Matching a required elastic constant C12 within crystals that contain copper

We search 13 crystals that contain copper for one with an elastic constant C12 of 34.04 GPa to within 4.00 GPa, computing each candidate in turn with vdW-DF-cx in SIESTA 5.4.2.

For each candidate, the volume per atom is known from earlier calculations and is listed below.

| candidate | volume per atom (Å³) |
|---|---|
| Ba2CuO2F (R-3m) | 21.5 |
| CuIr (WC type) | 13.2 |
| Li2CuSb (Heusler) | 15.6 |
| CuScO2 (R-3m) | 12.7 |
| Al3CuP2Te2 (P-4m2) | 24.2 |
| Cu3AgO2 (R-3m) | 14.1 |
| LuTlCu2 (Heusler) | 17.3 |
| LiLuCu2 (Heusler) | 16.2 |
| TiZnCu2S4 (I-42m) | 18.7 |
| Al3CuP2Se2 (P-4m2) | 21.5 |
| Cu2AsF (P-4m2) | 15.0 |
| ScCuSe2 (R-3m) | 24.9 |
| Cu2CN2 (I4/mmm) | 12.1 |

Among crystals that contain copper, previous calculations indicate that those with a larger volume per atom tend to have a lower elastic constant C12. The search uses this trend. Starting with Cu2AsF, we obtain an elastic constant C12 of 47.86 GPa. Since the value lies above the target, we choose LiLuCu2, a crystal with a larger volume per atom (16.2 Å³). It returns 70.52 GPa. Contrary to the expected trend, LiLuCu2 moves the result away from the target. The volume per atom is clearly not the whole story. Since the value lies above the target, we choose TiZnCu2S4, a crystal with a larger volume per atom (18.7 Å³). It returns 85.48 GPa. The result for TiZnCu2S4 moved away from the target, against the rule of thumb, so volume per atom does not account for everything. To lower the result, the search moves to a larger volume per atom with Al3CuP2Te2 (24.2 Å³), which gives 34.45 GPa. After four runs, this crystal is identified as the one sought.